# Finding a crystal with a given transverse speed of sound among crystals of space group P4/mmm

The target is a transverse speed of sound of 2.4 km/s with a tolerance of 0.1 km/s, among 9 crystals of space group P4/mmm. Calculations use PBEsol in the unnamed code, one candidate at a time.

The table lists the known mean atomic mass of every candidate.

```json
[
  {"candidate": "NbGaCo2", "mean atomic mass (u)": 70.1},
  {"candidate": "Pt4SiGe", "mean atomic mass (u)": 146.8},
  {"candidate": "ZrAg", "mean atomic mass (u)": 99.5},
  {"candidate": "Co2AuSn", "mean atomic mass (u)": 108.4},
  {"candidate": "Sn3PbSe2S2", "mean atomic mass (u)": 98.2},
  {"candidate": "Nb2CuRu", "mean atomic mass (u)": 87.6},
  {"candidate": "TiAl2Rh", "mean atomic mass (u)": 51.2},
  {"candidate": "Cs2AuPBr6", "mean atomic mass (u)": 97.3},
  {"candidate": "Al6Cu3PtRu2", "mean atomic mass (u)": 62.5}
]
```

In earlier results on crystals of space group P4/mmm, the transverse speed of sound was mostly lower for those with a higher mean atomic mass. This trend guides the choice.

The first calculation, for NbGaCo2, gives a transverse speed of sound of 3.1 km/s. The result lies above the target. A crystal with a higher mean atomic mass comes next, Co2AuSn (108.4 u), and gives 2.4 km/s. This crystal is the match, and the search concludes.